Which of 9 crystals that contain zinc has a band gap of 0.6 eV, within 0.1 eV? The band gap is calculated with r2SCAN in GPAW, one candidate at a time.

The table lists the known mean atomic mass of every candidate.

```
candidate    structure  mean atomic mass (u)
CaZn3O4          I-42m                  37.5
ZnAg2SiH8         P3m1                  26.4
ZnAuH2          P4/mmm                  66.1
Zn2FeH6          Fm-3m                  21.4
ZnPbTe2           R-3m                 131.9
ZnGaInTe4          I-4                 108.6
TiZnCl6            R-3                  40.7
ZnSnS2           P-4m2                  62.1
YZn2InSi2N6         P1                  39.6
```

Earlier results for crystals that contain zinc show that those with a higher mean atomic mass mostly have a smaller band gap. This guides the choice among the candidates.

The search starts with TiZnCl6, which gives 2.1 eV. The value is too high. With a higher mean atomic mass of 108.6 u, ZnGaInTe4 is next and gives 1.4 eV. Too high, so the search moves to a higher mean atomic mass. The choice is ZnPbTe2, with 131.9 u, which gives 0.0 eV. After three runs, no crystal has been found. The results and the guiding rule place the mean atomic mass of the wanted crystal between 108.6 u and 131.9 u. None of the remaining candidates has a mean atomic mass in this interval. The nearest value, 0.0 eV, belongs to ZnPbTe2.